In this section, the biaxial strain in its plane was sought at which the film height of MoO3 (single layer) reached 6.271 Å to within 0.008 Å. The runs were made with PBE in SIESTA 5.4.2. Calculations could be performed at 0, +0.75, +1.5 and +2.25 %, and at these settings alone.

The search began at +2.25 %, where the value came out at 6.217 Å.

The opening run sat at the limit of the available settings and fell short of the target. With every remaining setting lying on one side, +0.75 % followed and gave 6.324 Å.

The last two runs, joined by a straight line, pointed to about +1.49 %. The next run was therefore made at +1.5 %, the nearest setting available, and gave 6.267 Å.

This result met the target of 6.271 Å within the tolerance, which ended the search after three runs.